How to pick, from crystals of four elements, a crystal with a chosen minimum direct gap

Here we search 14 crystals of four elements for one with a minimum direct gap of 1.5 eV, with a tolerance of 0.1 eV. Each step is an LDA calculation in GPAW for a single candidate. Before these calculations, the crystal structures had been relaxed with a different method, PBE+D3(BJ). The table below gives the mean atomic mass of each candidate, which we know beforehand.

```
candidate,structure,mean atomic mass (u)
ZrTiN2Cl2,P2/m,39.67
Al2Ga5InSe8,P3m1,71.82
ZrHf3Se3S5,Pm,85.33
MgCdSn2O4,Pm,54.77
Ta2PdBr3N3,Cm,83.34
Bi3SbTe3Se3,Pm,136.84
WMoTeSe3,P2/m,107.38
GaB5P2N4,Cm,20.15
NaSbBr2Cl2,Pm,62.58
VInN2Cl2,Cm,44.11
LiNbSb2O6,P4mm,43.94
Na2SnH6O6,R-3,17.78
KNbSb2O6,P4mm,47.15
ZrHfSe3S,Pm,89.78
```

Among crystals of four elements, earlier results show that the minimum direct gap is mostly smaller when the mean atomic mass is higher. This guides our choice of candidate. First up is ZrHfSe3S, for which we obtain 0.4 eV. To bring the value up toward the target, we try LiNbSb2O6, with a lower mean atomic mass of 43.94 u. The result is 1.1 eV. Since the value falls short, we look for a lower mean atomic mass. Na2SnH6O6 has 17.78 u, and its result is 3.3 eV. From a linear estimate through the last two points, the target lay near a mean atomic mass of 39.18 u. The nearest candidate left was ZrTiN2Cl2, with 39.67 u. Its result was 1.5 eV. This lies within the tolerance, so the search ends with this crystal.